**Which of the films that contain oxygen has the wanted work function**

Among 8 films that contain oxygen, we look for one with a work function of 4.734 eV, to within 0.100 eV. Each candidate is calculated in turn with PBE, using the unnamed plane-wave code. For each candidate the mean nearest-neighbour distance is known from earlier calculations, and the values are as follows.

```
candidate         crystal structure                     film  mean nearest-neighbour distance (Å)
Na2CoRuO4(010)                 C2/m                    7.6 Å                               2.0405
Ti2O(10-11)               CdI2 type                   11.4 Å                               2.0950
Ba4Sr8As6O3(100)                  –   7 Å, Ba at the surface                               2.7631
Ti8Ni2O5(10-11)                   –  11 Å, Ni at the surface                               2.0611
SrEuO2(110)                  P4/mmm                   10.3 Å                               2.4658
TiCoO3(0001)                    R-3                    9.3 Å                               1.8989
WO3(11-20)                   P6/mmm                    5.0 Å                               1.8232
TiRuO4(010)                    Cmmm                    6.7 Å                               1.8895
```

In earlier results for films that contain oxygen, the mean nearest-neighbour distance and the work function mostly move in opposite directions: a larger mean nearest-neighbour distance tends to come with a smaller work function. This informs which candidate we take.

The search begins with Ba4Sr8As6O3(100), whose work function turns out to be 2.600 eV. Since the value is too low, we pick a candidate with a smaller mean nearest-neighbour distance. That is Ti2O(10-11), at 2.0950 Å, which yields 3.473 eV. The result falls short of the target. Next comes WO3(11-20), with a smaller mean nearest-neighbour distance of 1.8232 Å, and it gives 5.847 eV. A straight line through the last two results puts the target at a mean nearest-neighbour distance of about 1.9506 Å. Of the remaining candidates, TiCoO3(0001) comes nearest (1.8989 Å), and it gives 4.775 eV. This is the crystal we were looking for, and the search ends here.